The task is to find which of 14 crystals of space group P-3m1 has a density of 4.39 g/cm³, within 0.10 g/cm³. The density is calculated for one candidate at a time with LDA in SIESTA 5.4.2. Candidates and their known mean atomic masses:

```
candidate   mean atomic mass (u)
In2Se3                     93.31
Sc2Pb2Se5                  99.91
BSbAs2                     70.60
BaLi2S2                    43.07
Al2Ge2O5                   31.02
CaZn2Sb2                   82.87
Mg2CdBi2                  115.80
TiTaTe4                   123.20
Sn3SeS2                    83.20
Ba3CaTa2O9                 63.86
BaCd2P2                    84.82
MgCdSe2                    73.66
Sc2BN3                     23.79
Ga2SeS2                    56.51
```

For crystals of space group P-3m1, earlier results indicate that a higher mean atomic mass mostly goes with a higher density. The next candidate is chosen on this basis.

Starting with BSbAs2, the result is 6.20 g/cm³. Too high. Moving to a lower mean atomic mass, the next run is Al2Ge2O5 (mean atomic mass 31.02 u), with a result of 4.85 g/cm³. Since the value is above the target, Sc2BN3 is chosen next for its lower mean atomic mass of 23.79 u. It yields 4.38 g/cm³. This crystal is the one sought, and the search ends.